Matching a wanted volume per atom within crystals of space group P6_3/mmc: a computational search

This search covers 13 crystals of space group P6_3/mmc and targets a volume per atom of 17.25 Å³ within 0.30 Å³. The volume per atom is calculated for each candidate in turn, with PBE in Quantum ESPRESSO.

The candidates and their known mean atomic mass are as follows.

| candidate | mean atomic mass (u) |
|---|---|
| V2InC | 57 |
| Ti3AlSi2 | 38 |
| AlCuO2 | 31 |
| Ti3SiC2 | 33 |
| WAs2 | 111 |
| Ti2CS | 35 |
| Al3Ge | 38 |
| SrMg2 | 45 |
| NaNbO2 | 37 |
| AlAgO2 | 42 |
| LiBeSb | 46 |
| AlAuO2 | 64 |
| Ti3AlGe2 | 53 |

Earlier results for crystals of space group P6_3/mmc show that those with a higher mean atomic mass mostly have a larger volume per atom, which guides our choice among them. The first candidate is Ti3SiC2, with a volume per atom of 12.08 Å³. The value is too low, and Ti3AlGe2, having a higher mean atomic mass of 53 u, is therefore examined. It gives 18.05 Å³. A straight line through the last two results puts the target at a mean atomic mass of about 50 u. The closest remaining candidate is LiBeSb (46 u), which gives 19.49 Å³. For LiBeSb, the value went the wrong way despite its mean atomic mass, which shows that other factors matter too. The search goes on. To bring the value down, the search moves to a lower mean atomic mass and takes Ti3AlSi2 (38 u), which gives 17.33 Å³. That matches the target of 17.25 Å³, so this is the crystal sought.